The question is at which pressure the Young's modulus of AlH3 (R-3c) comes to 135.2 GPa, within 2.0 GPa. The runs use LDA in VASP 6.6.1. Calculations can be done at 0, 1.5, 3, 4.5 and 6 GPa and at no other setting.

At 0 GPa, the first run gives 107.5 GPa.

Run 1 was at an end of the available range. The value was too low. The search continues on the one remaining side. Setting 1.5 GPa gives 117.8 GPa.

The last two runs define a straight line. It meets the target near 4.0 GPa. The closest setting is 4.5 GPa, which gives 135.5 GPa.

This is within the tolerance. The search ends.